# A volume per atom to order: choosing from crystals that contain selenium

My aim was a crystal with a volume per atom of 20.4 Å³, within 0.5 Å³, chosen from 12 crystals that contain selenium. I calculated each candidate's volume per atom in turn with r2SCAN in VASP 6.6.1.

I started from the known mean atomic mass of each candidate:

```
candidate,mean atomic mass (u)
Mg4PbTe4Se (R3m),89
Zr8TeSe3N8 (Imm2),60
Cd2HgTe2Se (I-4m2),127
GaHgSbSe (R3m),118
TiSe2 (P2_1/c),69
KYSe2 (R-3m),71
NbAg3Te3Se (R3m),110
ZrHfSe2S2 (C2),82
HgSe (wurtzite),140
Ba2ZrTiSe6 (Fm-3m),89
Au3Se2 (P-42_1m),150
Li2NbSe2 (Fmm2),53
```

Among crystals that contain selenium, earlier results suggest that a higher mean atomic mass mostly goes with a larger volume per atom. That gave me a way to choose. The first candidate is GaHgSbSe, and its volume per atom comes out as 29.2 Å³. The value is too high, so the next candidate has a lower mean atomic mass: KYSe2, at 71 u, giving 29.1 Å³. Since the value is too high, I chose Li2NbSe2, with a mean atomic mass of 53 u, which is lower. The result is 20.7 Å³. So this is the crystal the search was meant to find.